The aim is to determine the share of O replaced by N for which Si3SnO8 (C2/m) attains a lattice parameter a of 8.681 Å, within a tolerance of 0.005 Å. The calculations are carried out in VASP 6.6.1 with PBE. Calculations are available only at the following settings: 0, 4.17, 6.25 and 12.5 %.

The initial setting is 12.5 %, and the corresponding result is 8.741 Å. At the extreme setting used first, the value was too high. This leaves only the settings on one side to be tried. The run at 6.25 % gives 8.702 Å. Linear estimation from the two latest results suggests a setting of about 2.9 %. The nearest one available, 4.17 %, returns 8.690 Å. The last step moved the value in the right direction but not far enough, so the next run is made further on, at 0 %. It gives 8.666 Å. No available setting meets the tolerance. The target of 8.681 Å lies between the results for the neighbouring settings 0 % and 4.17 %, but neither is close enough. The closer of the two is 4.17 %, with 8.690 Å. Linear interpolation between the two results reaches the target at about 2.6 %.